Objective: a density of 3.63 g/cm³ ± 0.03 g/cm³ for LiAlSe2 (I-42d), reached by adjusting the share of Se replaced by Te. Method: SCAN, run in GPAW 26.7.0. Only 0, 25, 75 and 100 % are available as settings for the runs.

The initial calculation is made at 75 % and returns 3.90 g/cm³.

Since the value is too high and one run does not show the trend, the next run is at 25 %. Result: 3.63 g/cm³. This is within tolerance of the target, and the search ends.